Which biaxial strain in the (001) plane gives HfNi2Si2 (I4/mmm) a mean nearest-neighbour distance of 2.377 Å, within 0.001 Å? We address this with PBE calculations in VASP 6.6.1. Calculations are available only at -2.4, -1.2, 0, +1.2 and +2.4 %.

At +2.4 %, the first calculation yields 2.406 Å.

The current result is too high. It is known that stretching a crystal usually moves its atoms apart. This points to +1.2 %, which yields 2.398 Å.

The last two runs define a straight line. This line meets the target at about -2.0 %. We use -2.4 %, the nearest available setting, and obtain 2.377 Å.

This agrees with the target within the tolerance, and the search ends.